At which pressure does the density of Ba2TaBiO6 (P4/mmm) reach 7.968 g/cm³, within 0.050 g/cm³? Calculations with TPSS in VASP 6.6.1 can answer this. Runs were possible at a fixed set of settings only. These were 0, 4, 8 and 16 GPa.

The search begins at 0 GPa, with a result of 7.885 g/cm³. The search tries 4 GPa next and gets 8.120 g/cm³. The reason for this choice is simple. The value was too low, and pressure raises the density. So the search stops here. The results for 0 GPa and 4 GPa, which are neighbours, enclose 7.968 g/cm³. Still, neither is within the tolerance. The closer result belongs to 0 GPa: 7.885 g/cm³. A straight line between the two would meet the target at about 1.4 GPa.